Setting the volume per atom of GaBP2 (P-4m2) by variation of biaxial strain in the (001) plane

The question is at which biaxial strain in the (001) plane the volume per atom of GaBP2 (P-4m2) reaches 15.707 Å³, within 0.020 Å³. Calculations with rSCAN in GPAW are used to answer it. No settings other than -1.5, -1, -0.5 and 0 % could be computed in this series.

A first calculation was made at 0 %. It gave 15.818 Å³. Given that stretching a crystal usually gives it more volume, a value that is too high indicates on which side the next setting should lie. Accordingly, -0.5 % was chosen and gave 15.707 Å³. This result falls within the accepted tolerance around the target of 15.707 Å³. No further setting was tested.